We want to find the pressure at which MgAl2O4 (spinel) has a minimum direct gap of 5.37 eV, allowing a tolerance of 0.01 eV. The calculations use PBEsol in VASP 6.6.1. The calculations are restricted to the following settings: 0, 1.5, 3 and 4.5 GPa.

The first run, at 0 GPa, gives 5.23 eV. The starting setting was at one end of the range, and the value it produced is too low. This leaves only settings on one side to try. We therefore continue with 1.5 GPa, which yields 5.30 eV.

Drawing a straight line through the two most recent points gives roughly 3.0 GPa for the target. The closest setting we can use is 3 GPa, and it yields 5.37 eV. Since this matches the target of 5.37 eV within the tolerance, no further runs are needed.